### Volume per atom across crystals that contain lead and choice of a crystal with the wanted value

Among 10 crystals that contain lead, one with a volume per atom of 13.250 Å³ to within 1.000 Å³ was sought. Candidates were calculated one at a time with PET-MAD-S 1.6 in UPET. The table that follows gives the mean atomic mass of each candidate, known in advance.

```
candidate   structure  mean atomic mass (u)
Y3Ag3SiPb2      P-62m                114.76
CsPbIBr2       P4/mmm                125.36
SiGe4Pb3        P-43m                117.53
ZrNbPb2O6      P4/mmm                 69.45
PbTiO3           Amm2                 60.61
CdPb3Se4         C2/m                131.24
ZnPb          WC type                136.29
CsRbPb2I6      P4/mmm                139.42
Sr2Ti3PbO9     P4/mmm                 44.67
HgPb5Te3S3       P3m1                142.96
```

The choice of candidates was guided by earlier results for crystals that contain lead, in which those with a higher mean atomic mass mostly show a larger volume per atom.

First in line is CsPbIBr2, yielding 44.776 Å³. As the value is above the target, Sr2Ti3PbO9 is chosen next for its lower mean atomic mass of 44.67 u, and it gives 11.985 Å³. Since the value falls short, a candidate with a higher mean atomic mass comes next. That is PbTiO3 (60.61 u), which gives 12.590 Å³. Hence this crystal is the one being looked for, and no further candidates need to be examined.